We look for the biaxial strain in the (001) plane at which the strain normal to the plane of AlAs (rock salt) reaches 1.6 % within 0.2 %, and answer this with PBEsol calculations in VASP 6.6.1. Calculations are possible at -3, -1.5, +1.5 and +3 % and at no intermediate or further settings.

We start at -1.5 % and obtain 0.6 %.

The current result is too low. It is known that a crystal that is stretched in a plane usually gets thinner across it. The search accordingly steps to -3 %, where the value becomes 1.7 %.

This lies within the tolerance of the target, so the search ends.

Between the runs, the value of exactly 1.6 % corresponds to about -2.86 %.